# Screening crystals that contain aluminium for a target elastic constant C33

Among 13 crystals that contain aluminium, we look for one whose elastic constant C33 lies within 10.0 GPa of 305.1 GPa. The calculations use UPET 0.3.1 at the PET-OMat-S level, one candidate at a time.

The volume per atom of each candidate is known from earlier calculations and is listed below.

```
candidate             volume per atom (Å³)
Al4CoNiCu2 (P4/mmm)                   12.5
NbAlSiC (P-3m1)                       13.8
Al2Ga3BiAs4 (R3m)                     25.5
AlIn2N3 (P-3m1)                       11.5
ScAl2BiO6 (P-3m1)                     11.8
Al2GaInN4 (P-42m)                     12.1
Al5As3P2 (R3m)                        22.4
Ta4AlInC2 (P-6m2)                     15.2
Al3NiIrRu (P3m1)                      13.1
AlTlAsP (R3m)                         25.8
Ti2NbAl12Mo (P4/mmm)                  15.7
CaAlSbS (R3m)                         31.0
ScTiAl2O6 (P-3m1)                     10.4
```

In earlier results for crystals that contain aluminium, crystals whose volume per atom is larger mostly have an elastic constant C33 that is lower. This trend steers the search. The first candidate is Al4CoNiCu2, with a calculated elastic constant C33 of 161.6 GPa. Too low. The next choice is ScTiAl2O6, whose volume per atom of 10.4 Å³ is smaller, and it yields 302.0 GPa. With this result inside the tolerance, the crystal sought has been found.